**Finding the share of N replaced by O at which La4B2N5 (C2/m) has the desired formation energy**

For La4B2N5 (C2/m), the share of N replaced by O is sought at which the formation energy equals −2.34 eV/atom to within 0.04 eV/atom. The calculations use PBEsol in SIESTA. Runs may be made at 0, 40, 60, 80 and 100 %. No other settings are possible.

At 60 %, the first calculation yields −2.22 eV/atom.

The result exceeds the target. To find which way to go, a further run is made at 100 %, which gives −2.49 eV/atom.

By a linear estimate from the last two runs, the target lies near 78 %. The closest available setting, 80 %, gives −2.36 eV/atom.

The target is −2.34 eV/atom, and this result falls within the tolerance. The search ends after three runs.

For reference, the runs are collected in the following table in the order carried out.

| share replaced (%) | formation energy (eV/atom) |
|---|---|
| 60 | −2.22 |
| 100 | −2.49 |
| 80 | −2.36 |